### Adjusting biaxial strain in the (001) plane to reach a target volume per atom for Zr2HfCN2 (I4mm)

This section describes a search for the biaxial strain in the (001) plane at which the calculated volume per atom of Zr2HfCN2 (I4mm) equals 12.32 Å³ within 0.02 Å³. All runs used PBE as implemented in Quantum ESPRESSO 7.5. Runs are available at 0, +0.8, +1.6 and +2.4 % and at no other settings.

The initial setting of +2.4 % results in 12.77 Å³. Because stretching a crystal usually gives it more volume, a result that is too high points towards +0.8 %. The calculation at that setting gives 12.47 Å³. The last two values, joined by a straight line, point to about 0.00 %. Since 0 % is the closest available setting, it was used next and gives 12.31 Å³. This lies within the tolerance, and the search ends here.